# Crystals that contain calcium: a search by band gap

Goal: a band gap of 1.9 eV, within 0.2 eV. Candidates: 10 crystals that contain calcium. Method: PBEsol in CP2K, one candidate per run.

Each candidate has a known volume per atom from earlier calculations. See the table.

\begin{tabular}{lr}
\hline
candidate & volume per atom (Å³) \\
\hline
CaAuBi (half-Heusler) & 27.3 \\
Ca6SiSnN2 (Fm-3m) & 22.5 \\
Ca2TaGaO6 (I4/m) & 11.6 \\
CaPbS2 (R-3m) & 24.7 \\
SrCaTiSnO6 (I-4) & 12.3 \\
CaFe4Sb12 (Im-3) & 22.9 \\
Ca2AuC (Cmcm) & 20.5 \\
CaBiO3 (P2\_1/c) & 14.8 \\
CaZn2O3 (P3m1) & 13.7 \\
CaLiF3 (cubic perovskite) & 10.2 \\
\hline
\end{tabular}

Earlier results for crystals that contain calcium help here. In these, the band gap is mostly smaller when the volume per atom is larger. Start with Ca2AuC. The result is 0.0 eV. Below the target. The next candidate, CaBiO3, has a smaller volume per atom of 14.8 Å³. It gives 0.7 eV. The result is below the target. We pick a crystal with a smaller volume per atom. This is Ca2TaGaO6, at 11.6 Å³. It gives 4.3 eV. The last two results give a straight line. The target lies at a volume per atom of about 13.7 Å³. Of the candidates left, CaZn2O3 is closest (13.7 Å³). It gives 1.1 eV. Linear estimate for the volume per atom: about 13.2 Å³. Nearest remaining candidate: SrCaTiSnO6, with 12.3 Å³. Result: 2.9 eV. Step back over the results. The rule and the values so far bound the volume per atom from 12.3 Å³ to 13.7 Å³. No untried candidate fits inside these bounds. Best value reached: 1.1 eV, for CaZn2O3. Runs made in total: five runs.